Screening films with (11-20) faces by electron affinity

Among 11 films with (11-20) faces, we look for an electron affinity of 3.55 eV, with a tolerance of 0.09 eV. The electron affinity is calculated with r2SCAN in VASP, one crystal after another.

Here are the band gaps of the candidates, from calculations done before.

| candidate | crystal structure | film | band gap (eV) |
|---|---|---|---|
| ScTlS2(11-20) | P6_3/mmc | 3.7 Å | 2.97 |
| LuF3(11-20) | P-3m1 | 7.7 Å | 6.90 |
| CaBe2As2(11-20) | P-3m1 | 3.9 Å | 2.33 |
| SiC(11-20) | wurtzite | 6.2 Å, H-capped | 3.84 |
| MgTe(11-20) | wurtzite | 11.4 Å | 3.31 |
| Al3GaP2N2(11-20) | P3m1 | 8.7 Å | 1.37 |
| Zn2SeS(11-20) | P3m1 | 5.8 Å | 3.02 |
| Ga2SbAs(11-20) | P3m1 | 8.3 Å | 1.32 |
| Mg2Hg2SeS3(11-20) | R3m | 10.5 Å | 1.74 |
| In3AsP2(11-20) | P3m1 | 4.3 Å | 2.02 |
| GeSn2Te2Se(11-20) | P3m1 | 4.3 Å | 1.10 |

Earlier work on films with (11-20) faces shows that their electron affinities mostly fall as their band gaps grow, so the band gap of a candidate is a fair guide to its electron affinity.

Our first choice is CaBe2As2(11-20), with a result of 2.31 eV. We need a higher value, so we choose GeSn2Te2Se(11-20) with its smaller band gap of 1.10 eV. It gives 3.81 eV. A linear estimate from the last two results places the target near a band gap of 1.31 eV. The closest remaining candidate is Ga2SbAs(11-20), with 1.32 eV. It gives 3.83 eV. The result for Ga2SbAs(11-20) moved away from the target, against the rule of thumb. So the band gap is not all that counts. We continue the search. We need a lower value, so we choose Mg2Hg2SeS3(11-20) with its larger band gap of 1.74 eV. It gives 4.35 eV. The rule of thumb fails for Mg2Hg2SeS3(11-20), whose result lies further from the target. So the band gap is only part of the story, and we go on. Since the value is too high, we move to In3AsP2(11-20), which has a larger band gap (2.02 eV). The result is 3.50 eV. This crystal meets the target of 3.55 eV, so the search stops after five runs.